Selecting from crystals that contain sulfur by density

The task is to find, among 15 crystals that contain sulfur, a crystal whose density is 3.211 g/cm³, with a tolerance of 0.200 g/cm³. Each candidate is calculated in turn using r2SCAN in the unnamed code. The mean atomic mass of each candidate is known already. The values are these:

| candidate | mean atomic mass (u) |
|---|---|
| KCSN (Pbcm) | 24 |
| HfPbSO2 (P4/mmm) | 90 |
| Ag5PS4I2 (Amm2) | 79 |
| Hf4TeSe2S5 (Cm) | 97 |
| MnS (R-3m) | 43 |
| Ge2Se3S (C2) | 69 |
| MgS2 (P6_3/mmc) | 29 |
| Mg5CdS6 (C2/m) | 36 |
| Mg4Zn2Te3S3 (Cm) | 59 |
| ScAgSeS (R3m) | 66 |
| ZrTi6MoS16 (Immm) | 41 |
| Ga2CuPSeS (C222_1) | 57 |
| ZrTiS4 (P-4m2) | 45 |
| Na4Mg2CS2 (P4/mmm) | 24 |
| Hg5TeSe3S (Imm2) | 140 |

Within crystals that contain sulfur, earlier calculations suggest that a higher mean atomic mass usually comes with a higher density. That tendency guides which candidate is tried next.

We start with MnS. Its density is 4.186 g/cm³. As the result lies above the target, the next choice is MgS2, with a lower mean atomic mass of 29 u. It gives 2.387 g/cm³. The last two results, taken on a straight line, point to a mean atomic mass of about 35 u. We therefore take Mg5CdS6, whose mean atomic mass of 36 u is nearest, and obtain 3.256 g/cm³. That matches the target, 3.211 g/cm³, and the search ends here.